Among 8 films that contain nitrogen, we search for one with a band gap of 1.088 eV within 0.070 eV, calculating each candidate separately with PBEsol in GPAW 26.7.0. The mean nearest-neighbour distance of each candidate is known from earlier calculations and is listed in the table below.

| candidate | crystal structure | film | mean nearest-neighbour distance (Å) |
|---|---|---|---|
| TiMoN(110) | I4_1md | 7.4 Å | 1.976 |
| InAlN2(010) | Pmc2_1 | 11.5 Å | 1.942 |
| Hf3TiN2(010) | Amm2 | 11.2 Å | 2.146 |
| NaNO2(010) | Imm2 | 8.1 Å | 1.542 |
| AlN(110) | zinc blende | 20.1 Å | 1.878 |
| Zr2HfN3(10-10) | P-3m1 | 11.1 Å | 2.165 |
| InN(11-20) | wurtzite | 3.5 Å | 2.051 |
| HfTiCrN3(010) | Imm2 | 4.3 Å | 2.083 |

The next candidate was chosen using a trend from earlier results for films that contain nitrogen: a larger mean nearest-neighbour distance mostly goes with a smaller band gap.

1. TiMoN(110) is calculated first, with a result of 0.000 eV.
2. Since the value is too low, the next candidate is AlN(110), with a smaller mean nearest-neighbour distance of 1.878 Å. Its result is 2.667 eV.
3. From a straight line through the last two results, the target should lie at a mean nearest-neighbour distance of about 1.936 Å. InAlN2(010), at 1.942 Å, is the nearest of those left and gives 1.020 eV.

This is within the tolerance, and the search ended after three runs with this crystal.